**Finding the biaxial strain in the (010) plane that gives CoNi2Pd (Pmm2) a chosen density of states near the Fermi level**

The task here is to find the biaxial strain in the (010) plane that brings the density of states near the Fermi level of CoNi2Pd (Pmm2) to 1.417 states/eV per atom, with a tolerance of 0.005 states/eV per atom. The answer comes from calculations with PBE using SIESTA. Before these calculations, the structures had been relaxed with another method, PBEsol. Calculations are available only at the following settings: -2.4, -1.2, 0, +1.2 and +2.4 %.

At 0 %, the first calculation gives 1.397 states/eV per atom. The value is too low. Since one run cannot tell us in which direction to move, we try a second setting, −1.2 %, and obtain 1.368 states/eV per atom. Taking the last two runs and joining them with a straight line, we expect the target at roughly +0.8 %. The closest available setting, +1.2 %, gives 1.415 states/eV per atom. With this, the target of 1.417 states/eV per atom is met within the tolerance, and the search is complete.

All the runs discussed so far appear in the table below, listed in the order they were done.

\begin{tabular}{lr}
\hline
strain (\%) & DOS within 0.2 eV of the Fermi level (states/eV per atom) \\
\hline
0 & 1.397 \\
-1.2 & 1.368 \\
1.2 & 1.415 \\
\hline
\end{tabular}